## Setting the biaxial strain in the (001) plane to reach a wanted strain normal to the plane for Ag2Te (P2_1/c)

We want the biaxial strain in the (001) plane that brings the strain normal to the plane of Ag2Te (P2_1/c) to −1.5 %, with a tolerance of 0.2 %. To find it, we run calculations with r2SCAN in the unnamed code at several settings. Only the settings -1.5, -0.75, +0.75 and +1.5 % are open to us, so we work with these.

As a starting point we take +0.75 %, which gives −0.8 %. The current value is too high, and a crystal that is stretched in a plane usually gets thinner across it. Both together point to +1.5 % as the next setting. Running it gives −1.6 %.

This is within the tolerance, so the search ends here. An interpolation between the runs shows that exactly −1.5 % would come at about +1.406 %.